To find the biaxial strain in the (001) plane at which the minimum direct gap of Al2O3 (C2/m) comes to 5.39 eV (within 0.03 eV), I did a series of SCAN calculations with VASP. All structures had been relaxed beforehand with PBEsol. For the setting itself, the options are limited to -1.6, -0.8, 0, +0.8 and +1.6 %.

First I tried 0 % and got 5.69 eV. Too high, but with only one run I couldn't tell which way to move. A second run at -0.8 % gave 5.82 eV.

From a linear estimate through the last two runs, the target should be at about +1.85 %. At +1.6 %, the nearest available setting, the result was 5.39 eV. Since that falls inside the tolerance, no further runs were needed. In total it took three runs.